**InP (wurtzite): electron affinity against thickness of a film with (10-10) faces**

Question: at which thickness of a film with (10-10) faces does the electron affinity of InP (wurtzite) reach 4.135 eV, within 0.040 eV? We answer this with PBEsol calculations in GPAW. All calculations start from structures relaxed with PBE. Runs are only possible at 3.6, 7.3, 10.9 and 14.6 Å.

Run 1 is at 3.6 Å and gives 3.494 eV. Run one sat at the edge of the available settings. The value it gave was too low. So the search can only move one way from here. Next up is 7.3 Å, which gives 3.985 eV.

The last step went the right way but not far enough. The next run is further on, at 10.9 Å. It gives 4.159 eV. This value is close enough to the target of 4.135 eV. The search took three runs.

Below is a record of each run. The first row is the first run made.

```
thickness (Å),electron affinity (eV)
3.6,3.494
7.3,3.985
10.9,4.159
```